This search looks for the biaxial strain in the (0001) plane that brings the volume per atom of Ru (hcp) to 12.944 Å³, within 0.030 Å³, using LDA in SIESTA. Possible settings: -1, 0, +1 and +2 % only.

A first calculation at 0 % yields 13.152 Å³.

Next run: −1 %, chosen because the value is too high and stretching a crystal usually gives it more volume. It gives 12.963 Å³.

Target reached within the tolerance after two runs, so no further runs are needed.